At which biaxial strain in the (0001) plane does the volume per atom of Mg2Zn2Se3S (P3m1) come to 23.50 Å³, within 0.03 Å³? I tried to answer this with PBEsol calculations in VASP. I could only run the calculations at -1, -0.5, 0, +0.5 and +1 %, so the answer has to come from those settings.

The first calculation, at −0.5 %, comes out at 23.21 Å³. So far the value was too low. It is well established that stretching a crystal usually gives it more volume, so the next setting to try was +0.5 %, and it gave 23.50 Å³. This falls within the tolerance, and I stopped there.